This section describes a search: at which thickness of a film with (001) faces does the mean nearest-neighbour distance of Au (fcc) come to 2.7814 Å, within 0.0040 Å? The calculations were done with EAM, using LAMMPS. For this question the available settings are 4.1, 6.1, 8.2 and 10.2 Å. Intermediate values cannot be run.

We start at 8.2 Å and obtain 2.7718 Å. The result lies below the target, but a single run says nothing about the direction. A second run at 6.1 Å gives 2.7505 Å. That step moved away from the target. The next run is at 10.2 Å, on the other side, and gives 2.7809 Å. With this result inside the tolerance, the search is complete. It took three runs in total.